# Search over biaxial strain in the (001) plane for a target density in Sn3PbTe2Se2 (I4/mmm)

This search looks for the biaxial strain in the (001) plane at which Sn3PbTe2Se2 (I4/mmm) has a density of 6.939 g/cm³, within 0.040 g/cm³. Each run uses LDA in GPAW. Runs are available only at -3, -1.5, 0, +1.5 and +3 %.

Starting at 0 %, the calculation gives 7.150 g/cm³. The last result was too high. The next setting was chosen on the side indicated by a known effect. That effect is that stretching a crystal usually lowers its density. With +3 %, the value is 6.758 g/cm³.

A straight line through the last two runs reaches the target at about +1.6 %. The nearest available setting is +1.5 %. It gives 6.949 g/cm³. No further runs are needed. The tolerance is met.